The aim is to find the pressure at which NiICl (R3m) has a lattice parameter c of 17.0046 Å to within 0.0500 Å, using PBE+D3(BJ) in GPAW 26.7.0. We can carry out calculations at 0, 1, 2 and 4 GPa, and at no other settings.

The first run, at 0 GPa, gives 18.0369 Å.

The current value is too high. As pressure usually shortens the lattice parameters, 1 GPa is the sensible next step, and it gives 17.6454 Å.

A straight line through the last two runs reaches the target at about 2.6 GPa. The nearest available setting is 2 GPa, which gives 17.3821 Å.

Linearly, the target should lie near 3.4 GPa. The closest setting available is 4 GPa, and it gives 17.0263 Å.

That is within the tolerance of the target, so the search stops here.

For reference, the table below gives every run in the order it was made.

| pressure (GPa) | c (Å) |
|---|---|
| 0 | 18.0369 |
| 1 | 17.6454 |
| 2 | 17.3821 |
| 4 | 17.0263 |